The question here is the strain along [100] under uniaxial stress at which the band gap of AlGa2N3 (Immm) comes to 1.267 eV, within 0.007 eV. It is answered by calculations with PBE in ABINIT. The structures entering these calculations are those obtained earlier by relaxation with PBEsol. Calculations can be done at -3, -2, -1 and 0 % and at no other setting.

At 0 %, the first run gives 1.353 eV.

A value that is too high at the outermost setting leaves a single direction open. The search therefore continues with -2 % and obtains 1.265 eV.

This agrees with 1.267 eV to within the tolerance, and the search is complete.

By interpolation between the runs, exactly 1.267 eV corresponds to about -1.95 %.